A step-by-step screen of crystals that contain nickel for a wanted volume per atom

Our question is which of 9 crystals that contain nickel has a volume per atom of 13.00 Å³, allowing a tolerance of 0.10 Å³. We calculate the volume per atom with PBE in the unnamed plane-wave code, one candidate after another. To guide the search, we use the mean atomic mass, which is already known for every candidate and is listed in the following table.

| candidate | structure | mean atomic mass (u) |
|---|---|---|
| NiPtSi | half-Heusler | 94 |
| Ti3Co2NiGe3 | Amm2 | 60 |
| Al3Ni2 | P-3m1 | 40 |
| FeNi | R-3m | 57 |
| Ni7Sn4 | P-6m2 | 81 |
| Fe3CoNi2 | C2/m | 57 |
| Fe3Ni2 | Fmmm | 57 |
| NiRuSiSn | Pmn2_1 | 77 |
| CoNiSi4 | P4/nmm | 38 |

To choose among the candidates, we rely on earlier results for crystals that contain nickel. In those, a higher mean atomic mass has mostly been accompanied by a larger volume per atom.

For NiRuSiSn, the first candidate, the result is 15.95 Å³. The result is too high. Following our rule, we turn to Al3Ni2, which has a lower mean atomic mass of 40 u, and obtain 13.89 Å³. Since the result is too high, the next candidate should have a lower mean atomic mass. CoNiSi4, at 38 u, gives 13.02 Å³. That is close enough to 13.00 Å³, which makes this crystal the one we wanted. We needed three runs to find it.